Pressure needed to reach a target lattice parameter a in BiFeO3 (R3c)

For BiFeO3 (R3c), the question is which pressure gives a lattice parameter a of 5.4640 Å, within 0.0040 Å. Calculations with PBEsol, run in VASP, are used to answer it. Keep in mind that runs exist only for 0, 2.5, 5, 7.5 and 10 GPa, so the answer must be one of these settings.

At 0 GPa, the starting point, the result is 5.5451 Å.

The value so far is too high. Since pressure usually shortens the lattice parameters, the next setting to try is 5 GPa, which gives 5.5008 Å.

From the last two runs, a linear estimate places the target at roughly 9.2 GPa. The next run is at 10 GPa, the closest available setting, and yields 5.4645 Å.

The value is within the tolerance, which completes the search after three runs.